To find the biaxial strain in the (100) plane that gives Sn4PbTe5 (I4/mmm) a density of 6.890 g/cm³ (within 0.020 g/cm³), I ran SIESTA with LDA at several settings. The calculations can only be done at 0, +1, +2 and +3 %, so those are the values to pick from.

The first run, at 0 %, gave 7.016 g/cm³. The value so far is too high. We know that stretching a crystal usually lowers its density. So I tried +2 % next. It gives 6.834 g/cm³. A straight line through the two latest results hits the target near +1.4 %. The nearest setting is +1 %, and there the result was 6.924 g/cm³. Neither +1 % nor +2 % is within the tolerance, though 6.890 g/cm³ lies between their results. They are neighbours, so nothing is left to try. The nearer one is +1 %, at 6.924 g/cm³. A linear estimate gives about +1.4 %.